Search among crystals of space group Pm-3m that contain sulfur for a target shear modulus

This report tracks a search among 12 crystals of space group Pm-3m that contain sulfur for a shear modulus of 36.06 GPa within 0.80 GPa, using MACE-MPA-0 in MACE, one candidate per run. The volume per atom of each candidate is known from earlier calculations:

| candidate | volume per atom (Å³) |
|---|---|
| Cd4SO3 | 15.33 |
| Pb4Se3S | 29.54 |
| Pb4TeS3 | 29.58 |
| Sn4Se3S | 27.10 |
| BaCd3S4 | 24.52 |
| Yb4SO3 | 15.79 |
| CdPb3S4 | 25.79 |
| Sr4TeS3 | 30.57 |
| Pb4Te3S | 33.72 |
| Zn4Se3S | 18.63 |
| Ge4Se3S | 22.14 |
| Ba3GeS4 | 30.93 |

Earlier results for crystals of space group Pm-3m that contain sulfur show that those with a larger volume per atom mostly have a lower shear modulus. This guides the choice. Starting with Pb4Se3S, we obtain a shear modulus of 22.32 GPa. Too low. We move to a smaller volume per atom and take Zn4Se3S (18.63 Å³), which gives 36.28 GPa. This crystal fits the target within tolerance, so the search stops here.